A screen of crystals that contain germanium for a chosen minimum direct gap

The question was which of 11 crystals that contain germanium had a minimum direct gap of 2.898 eV, within 0.080 eV. We calculated the minimum direct gap one candidate at a time, with HSE06 in PySCF 2.15.1. Before these calculations, the structures were relaxed with rev-vdW-DF2.

The mean atomic mass did not need calculating. It was known for all candidates, as follows.

```
candidate	structure	mean atomic mass (u)
Ge2Sn2TeSe3	Pm	93.40
GeSnO2	Cmc2_1	55.83
Ge3SnTeSe3	Pm	87.64
Zn2GeSe3	P3m1	73.38
GeSnSeS	Pm	75.59
Ge2SnTeSe2	P3m1	91.59
Ge4Se3S	Pm	69.94
GeTe	rock salt	100.11
GeSnSe2	Pmn2_1	87.32
GeSnO2	P4mm	55.83
GeSnSeS	Pmc2_1	75.59
```

The choice followed earlier results for crystals that contain germanium. In these, the minimum direct gap was mostly smaller where the mean atomic mass was higher.

1. GeTe was calculated first. The minimum direct gap was 0.507 eV.
2. Too low. The next candidate needed a lower mean atomic mass. GeSnO2 (Cmc2_1) had 55.83 u and gave 2.895 eV.

This was the crystal we were looking for. The search stopped.